### Searching among crystals that contain selenium for a crystal with a chosen minimum direct gap

Among 13 crystals that contain selenium, one with a minimum direct gap of 1.509 eV within 0.070 eV is sought. The calculations use PBE in VASP, one candidate at a time.

Known values of mean atomic mass for the candidates are collected below.

| candidate | structure | mean atomic mass (u) |
|---|---|---|
| BaHgPbSe3 | P-6 | 130.3 |
| Ge4Se5S3 | C2 | 65.1 |
| KNaLi2Se2 | P4mm | 39.0 |
| Pb5Se3S2 | R-3m | 133.7 |
| Zn5Pb2SeS6 | R3m | 72.3 |
| GePb3Se4 | P4/mmm | 126.3 |
| SiGeSnSe6 | Cc | 77.0 |
| Cd5Te3Se2 | R3m | 110.3 |
| BaMgTeSe | R3m | 92.1 |
| MgSeO | R3 | 39.8 |
| Cd5Te2SeS2 | I-4m2 | 96.0 |
| TlAg3Se2 | C2/m | 114.3 |
| Na4SeS | Amm2 | 33.8 |

For crystals that contain selenium, earlier results indicate that minimum direct gap mostly falls where mean atomic mass is higher. The search uses this to pick candidates. The search begins with Zn5Pb2SeS6, which gives 1.095 eV. Too low. Next is MgSeO, whose mean atomic mass of 39.8 u is lower, with a result of 1.522 eV. With 1.522 eV, MgSeO meets the target after two runs.